This workflow looks for the share of O replaced by N that brings the lattice parameter c of VPbO3 (P4mm) to 4.6259 Å, allowing a deviation of 0.0100 Å, and answers the question with PBEsol calculations in VASP 6.6.1. Calculations are limited to a fixed set of settings, namely 0, 4.17, 8.33 and 16.67 %.

At 0 %, the starting point, the result is 4.7126 Å.
With the starting setting at the edge of what is available and its result above the target, the search can only proceed in one direction. It moves to 4.17 %, where the calculation returns 4.6638 Å.
A straight line through the last two runs reaches the target at about 7.4 %. The nearest available setting is 8.33 %, which gives 4.6251 Å.
The value is close enough to the target, and the workflow ends the search at this point.